Calculations with PBEsol in Quantum ESPRESSO are used to identify which of 12 crystals of space group R3 has a density of 4.3 g/cm³, to within 0.2 g/cm³. They are done one candidate at a time.

The candidates and their known mean atomic mass are as follows.

| candidate | mean atomic mass (u) |
|---|---|
| NaLiVBiO6 | 39 |
| Mg2SiGeO6 | 25 |
| KHgAs3O6 | 51 |
| Ir3RuSi3Ge | 104 |
| Li2ZrMoO6 | 30 |
| Cr2GaCuSe6 | 71 |
| Sc2GaInSe6 | 75 |
| Zr3GaMo3Sn | 94 |
| VIn3O6 | 49 |
| Cd2Ge2I3N3 | 79 |
| LiHf2BiO6 | 67 |
| LaYScAlO6 | 40 |

Among crystals of space group R3, a higher mean atomic mass has mostly been found together with a higher density in earlier results. The search makes use of this.

Starting with NaLiVBiO6, the density is found to be 5.4 g/cm³. Since the value lies above the target, Li2ZrMoO6 follows, with its lower mean atomic mass of 30 u. It yields 4.6 g/cm³. According to a straight line through the last two points, the target lies at a mean atomic mass of about 27 u. The remaining candidate closest to this is Mg2SiGeO6 (25 u), giving 4.4 g/cm³. This crystal is therefore the one that was sought, and the search ends here.